Using PBEsol in VASP, we search for the strain along [1-100] under uniaxial stress at which the density of ZnHgSe2 (P3m1) lies within 0.005 g/cm³ of 6.820 g/cm³. Runs are available only at -2.4, -1.2, 0, +1.2 and +2.4 %, and no intermediate settings may be used.

We begin at 0 % and obtain 6.870 g/cm³.

So far the value is too high. Since stretching a crystal usually lowers its density, the next setting should lie on the side that corrects this, and we therefore try +1.2 %, which gives 6.846 g/cm³.

If the last two results are joined by a straight line, the target falls at about +2.5 %. We calculate at +2.4 %, the available setting nearest to it, and get 6.819 g/cm³.

This is within the tolerance of the target, so the search ends here.